One of 10 crystals of space group R3m that contain antimony is wanted with a shear modulus of 24 GPa, within 1 GPa. Candidates are calculated one at a time with PET-MAD-S 1.6+D3(BJ), using UPET 0.3.1. Earlier calculations already provide the mean nearest-neighbour distance of each candidate, listed in the table below.

| candidate | mean nearest-neighbour distance (Å) |
|---|---|
| Ga5SbAs4 | 2.456 |
| BiSbTe3 | 3.056 |
| AlGaSbP | 2.434 |
| BiSbS3 | 2.729 |
| Al5Sb2P3 | 2.435 |
| Al5SbAs3P | 2.444 |
| Ga5SbAs2P2 | 2.408 |
| Al7Sb4P3 | 2.480 |
| BiSb3Te3Se3 | 2.936 |
| AlGa3TlSb5 | 2.667 |

For crystals of space group R3m that contain antimony, previous calculations show that those with a larger mean nearest-neighbour distance usually have a lower shear modulus, and the search makes use of this trend.

1. First in line is BiSbS3, with a calculated shear modulus of 21 GPa.
2. That is too low, so the next candidate should have a smaller mean nearest-neighbour distance: AlGa3TlSb5, with 2.667 Å. It gives 24 GPa.

The result sits close enough to the target to settle the matter, and the search ends with this crystal after two runs.